# Searching crystals of space group P4mm for a given density

Here 10 crystals of space group P4mm are searched for a density of 8.51 g/cm³, within 0.20 g/cm³. PBE runs in the unnamed plane-wave code take them one after another.

Already at hand is the mean atomic mass of every candidate:

\begin{tabular}{lr}
\hline
candidate & mean atomic mass (u) \\
\hline
Si2Sn5 & 92.8 \\
SnTe3 & 125.4 \\
Si4B5F & 18.5 \\
Ni2Si & 48.5 \\
Al3NiSi & 33.5 \\
Cd3SnO & 94.4 \\
In3AuPt & 147.3 \\
GaS5 & 38.3 \\
Al2GaP2 & 37.1 \\
Si5Ge2 & 40.8 \\
\hline
\end{tabular}

Among crystals of space group P4mm, those with a higher mean atomic mass mostly have a higher density, according to earlier results. The choice follows that.

1. A first run on Si4B5F returns a density of 1.89 g/cm³.
2. Below target, so In3AuPt is chosen for its higher mean atomic mass of 147.3 u. It yields 8.48 g/cm³.

Done in two runs: this crystal is the one that was looked for.